Which thickness of a film with (100) faces gives Sr3SiO (Pnma) an electron affinity of 2.380 eV, within 0.030 eV? Runs with PBEsol in the unnamed plane-wave code are carried out until this is settled. Runs are available at 3.5, 7.1, 10.6 and 14.1 Å and at no other settings.

A first calculation is made at 7.1 Å. The result is 1.806 eV.

This lies below the target. A second run at 14.1 Å is needed to establish the direction, and it gives 1.700 eV.

The value has moved the wrong way. Going to the other side, the run at 3.5 Å gives 2.400 eV.

With this value the target of 2.380 eV is met within the tolerance, and the search is finished.